Determination of the pressure at which RuO2 (rutile) attains a prescribed c-axis phonon-limited resistivity at 300 K

The aim is to identify the pressure for which the c-axis phonon-limited resistivity at 300 K of RuO2 (rutile) equals 39.5 μΩ cm to within 0.1 μΩ cm. This is addressed by calculations with the unnamed code at the PBEsol level. Runs can be carried out at 0, 1.5, 3 and 6 GPa and at no other settings.

Starting at 0 GPa, the calculation yields 40.6 μΩ cm. Since the value at the extreme setting used first was too high, the search was continued on the only remaining side, with 1.5 GPa. A value of 40.0 μΩ cm was obtained.

A straight line through the last two results reaches the target at about 2.7 GPa. The nearest available setting, 3 GPa, gives 39.5 μΩ cm. The result therefore agrees with the target of 39.5 μΩ cm within the tolerance, so no further runs were made. In total, three runs were required.